In this example we wanted to know at which biaxial strain in the (0001) plane the maximum atomic spin moment of VWMo2S8 (P3m1) reached 0.630 μB, within 0.005 μB. We answered this with PBE+D3(BJ) calculations in GPAW. We restricted ourselves to -1.5, 0, +1.5 and +3 %, because no calculations could be carried out at any other setting.

The first run, at 0 %, gave 0.679 μB.

The value was above the target, but a single run did not show the direction to move in. We tried −1.5 % next and got 0.627 μB. That was close enough, and the search ended here.